**Tuning the minimum optical phonon frequency of GeSe2 (single layer) by biaxial strain in its plane**

At which biaxial strain in its plane does the minimum optical phonon frequency of GeSe2 (single layer) reach 93.5 cm⁻¹, within 0.4 cm⁻¹? Calculations with PBEsol in GPAW 26.7.0 answer this. The data set covers 0, +0.8, +1.6 and +3.2 % and no other settings.

Run 1 is at 0 %. The result is 101.8 cm⁻¹. The first result, from an end setting, was too high. Settings on one side are all that is left. We try +1.6 % next. The result is 97.3 cm⁻¹. A straight line through the last two runs reaches the target at about +2.95 %. The nearest available setting is +3.2 %. It gives 93.2 cm⁻¹. This is within the tolerance. The search ends here.